For Zr2AgC (P6_3/mmc), we seek the biaxial strain in the (0001) plane giving a density of 7.504 g/cm³, with a tolerance of 0.009 g/cm³, from PBEsol calculations carried out in VASP. Calculations are available only at -1, -0.5, 0, +0.5 and +1 %.

At 0 %, the first calculation yields 7.462 g/cm³. The value so far is too low. Since stretching a crystal usually lowers its density, the next run used -1 %, which gave 7.558 g/cm³. The linear estimate from the last two runs places the target near -0.44 %. We run at -0.5 %, the closest available setting, and obtain 7.510 g/cm³. This result lies within the tolerance, which ends the search after three runs.